The biaxial strain in the (100) plane at which the minimum direct gap of W4SeS7 (Cm) comes to 1.28 eV, within 0.01 eV, is sought. Calculations were performed with PBE+D3(BJ) in VASP. No settings other than -3.6, -2.4, -1.2 and 0 % were considered in the calculations.

First, a run at -1.2 % is performed, giving 1.36 eV. The result lies above the target. To find the direction, a second run is performed at 0 %, which yields 1.44 eV. By a linear estimate from the last two runs, the target lies at about -2.4 %. The run is made at the nearest available setting, -2.4 %, and gives 1.28 eV. The deviation from the target is within the tolerance. The search was therefore closed.